Screening films that contain sulfur for a given ionisation energy

Target: an ionisation energy of 6.142 eV, within 0.070 eV, among 11 films that contain sulfur. Candidates are computed one by one using RPBE in SIESTA. These calculations use structures relaxed with PBEsol.

From earlier calculations, the candidates have the following band gaps:

| candidate | crystal structure | film | band gap (eV) |
|---|---|---|---|
| MgZn3S4(11-20) | P3m1 | 5.7 Å | 3.412 |
| Mg5TeS4(11-20) | R-3m | 7.5 Å | 1.246 |
| ZnHgSeS(11-20) | P3m1 | 4.0 Å | 2.350 |
| MgCd3Se3S(11-20) | R3m | 6.4 Å | 2.132 |
| PbSO3(010) | P2_1/m | 10.6 Å | 3.212 |
| ReMoTe2S2(110) | Imm2 | 10.0 Å | 0.199 |
| AgPS3(010) | C2/m | 13.5 Å | 1.450 |
| Cd3Se2S(11-20) | P-3m1 | 7.9 Å | 0.791 |
| Sr4Se3S(10-10) | R-3m | 6.3 Å | 1.385 |
| MgS(10-10) | P6_3mc | 10.4 Å | 2.664 |
| HfSnS4(100) | P2_1 | 6.2 Å | 1.598 |

Following earlier results for films that contain sulfur, in which a larger band gap mostly came with a higher ionisation energy, the choice is made accordingly.

The search begins with PbSO3(010), at 5.849 eV. Too low. Next is MgZn3S4(11-20), with the larger band gap of 3.412 eV, giving 6.137 eV. The result is within tolerance, so this is the crystal sought, and the search ends after two runs.